Screening crystals that contain neodymium for a desired maximum zone-centre phonon frequency without LO shift

Among 12 crystals that contain neodymium, a crystal is sought whose maximum zone-centre phonon frequency without LO shift is 417 cm⁻¹, within 10 cm⁻¹. Each candidate is calculated in turn with PET-OMat-S, using UPET.

Each candidate's mean atomic mass is known beforehand and given in the table.

```
candidate	mean atomic mass (u)
LiNd2AgSb4 (P-4m2)	111
NdTe (rock salt)	136
LaNdAl2Si2 (Imm2)	66
Li2NdSm (Heusler)	77
RbNdMgHg (F-43m)	114
LiNd2AgBi4 (P-4m2)	155
KNdMgHg (F-43m)	102
Nd2Zn3Tl3 (Pmmm)	137
NdFeAgSi3 (P-6m2)	65
Sr2NdIn (Heusler)	109
LaNdH6 (R-3m)	36
Na2NdBiSb (P4/nmm)	104
```

The choice is guided by earlier results for crystals that contain neodymium: in these, a higher mean atomic mass mostly accompanies a lower maximum zone-centre phonon frequency without LO shift.

The first candidate is NdTe, whose maximum zone-centre phonon frequency without LO shift comes out as 144 cm⁻¹. This is too low, so a crystal with a lower mean atomic mass is taken next: KNdMgHg, whose mean atomic mass is 102 u. It gives 172 cm⁻¹. As the value is below the target, LaNdAl2Si2 is tried next, having a lower mean atomic mass (66 u). It yields 422 cm⁻¹. This lies within the tolerance of the target, and the crystal is the one looked for. The search ends after three runs.